We search 8 crystals of three elements for a minimum direct gap of 1.34 eV, within 0.10 eV, with one vdW-DF-cx calculation in SIESTA per candidate. The structures had been relaxed with r2SCAN before these calculations. The mean atomic mass of each candidate is already known:

| candidate | mean atomic mass (u) |
|---|---|
| Ge3SnO7 (C2) | 40.78 |
| NaSbO2 (C2/c) | 44.19 |
| GaInP2 (P3m1) | 61.62 |
| La2Si2O7 (P2_1/m) | 40.54 |
| Zr3HfO8 (Pmmm) | 48.35 |
| CdSnO3 (R32) | 55.82 |
| ZnGe3O7 (C2) | 35.93 |
| GaBN2 (P3m1) | 27.14 |

Among crystals of three elements, a higher mean atomic mass has mostly gone with a smaller minimum direct gap in earlier results. The choice is guided by this.

We start with Ge3SnO7, whose minimum direct gap comes out as 2.11 eV.

A higher mean atomic mass should lower the result, so NaSbO2 (44.19 u) is calculated next, giving 1.40 eV.

This crystal matches the target of 1.34 eV within tolerance and is the one sought, found after two runs.